At what thickness of a film with (11-20) faces does In2PN (P3m1) reach a minimum direct gap of 0.493 eV, to within 0.070 eV? Calculations with r2SCAN in the unnamed plane-wave code can settle this. The choice is limited to 3.9, 5.8, 7.8 and 9.7 Å, so any answer has to be one of those.

The run at 3.9 Å is the starting point, and it yields 1.978 eV.

Too high on the first try, and that try was already at one end of the range. So the remaining candidates all lie on one side, and the next run uses 5.8 Å, giving 0.879 eV.

Right direction, not far enough yet. The run at 7.8 Å gives 0.859 eV.

We moved toward the target but didn't reach it, so I continued to 9.7 Å, which gives 0.497 eV.

That is within the tolerance, so the search stops here.

For reference, here are all the runs described above, in the order they were made:

```json
[
  {"thickness (Å)": 3.9, "minimum direct gap (eV)": 1.978},
  {"thickness (Å)": 5.8, "minimum direct gap (eV)": 0.879},
  {"thickness (Å)": 7.8, "minimum direct gap (eV)": 0.859},
  {"thickness (Å)": 9.7, "minimum direct gap (eV)": 0.497}
]
```